We have 11 crystals that contain nickel and want the one whose longitudinal speed of sound is 4.56 km/s, within 0.08 km/s. Each candidate gets its own LDA calculation in the unnamed plane-wave code, one after another.

Here is the mean atomic mass for each candidate, known before we start:

```
candidate  structure  mean atomic mass (u)
Mn4Co3Ni      P4/mmm                 56.91
NiCuPdSb        Pmmm                 87.60
Mn2FeNi       P4/mmm                 56.10
LiNiCu2       P4/mmm                 48.18
NiCu2Hg       P4/mmm                 96.59
TiNi5          F-43m                 56.89
CaCoNiSi2      I-4m2                 42.77
MnAlNiIr        Pmmm                 83.21
MnAlNiAu        Pmmm                 84.40
CoNiPt4       P4/nmm                149.66
InNiCuPd        Pmmm                 85.87
```

We lean on earlier results for crystals that contain nickel here, which show that those with a higher mean atomic mass mostly have a lower longitudinal speed of sound. The first calculation is for NiCuPdSb, and the result is 4.79 km/s. We're above the target, so we pick NiCu2Hg, whose mean atomic mass of 96.59 u is higher. That gives 4.55 km/s. With 4.55 km/s, NiCu2Hg meets the target of 4.56 km/s. The search took two runs.